The goal is a Poisson's ratio of 0.215 for Ge (diamond), within 0.003, by adjusting the share of Ge replaced by Sn. The runs below were done with PBEsol in VASP. Of all the settings one might want, only 0, 37.5, 50, 87.5 and 100 % can actually be computed.

A first run at 100 % comes out at 0.277. The first run used a setting at one end of the range, and its value came out too high. That leaves only the settings on one side, so the next run uses 87.5 %. It gives 0.276. Still short of the target, though moving the right way, so I continued to 50 %, which gives 0.254.

That moved in the right direction but not far enough. Going further, to 37.5 %, gives 0.247. The change was in the right direction, only too small. Continuing to 0 % gives 0.213. That falls within the tolerance around the target, which ends the search.